We search 11 crystals of four elements for one with a band gap of 2.3 eV to within 0.1 eV, computing each candidate in turn with r2SCAN in GPAW 26.7.0. The crystal structures were relaxed beforehand with LDA. The table lists each candidate with its known mean atomic mass.

```
candidate    structure  mean atomic mass (u)
Al2Ga3As3P2         Cm                 54.98
Sc2GeTe2Se2       Imm2                 82.24
AlGaSbAs            Pm                 73.35
AlGa2InS6           R3                 47.36
AlGaInN3          P2_1                 42.26
Al2Ga3As2P3         Cm                 50.59
Li2TaNbO6           R3                 38.37
NaLiNb2O6           R3                 31.17
ZnIn2Se2S2        Cmm2                 73.87
LiLa4CuO8         Cmmm                 53.87
Si2Ge2SnC         P3m1                 55.36
```

Earlier results for crystals of four elements show that a higher mean atomic mass mostly goes with a smaller band gap, which guides the choice of candidates.

Starting with NaLiNb2O6, we obtain a band gap of 3.6 eV.

The value is too high. Next comes AlGa2InS6, with a higher mean atomic mass of 47.36 u, giving 1.8 eV.

Drawing a straight line through the last two results suggests a mean atomic mass near 42.86 u. The nearest remaining candidate is AlGaInN3 (42.26 u), giving 2.3 eV.

With the target of 2.3 eV met, this crystal is the one sought, found after three runs.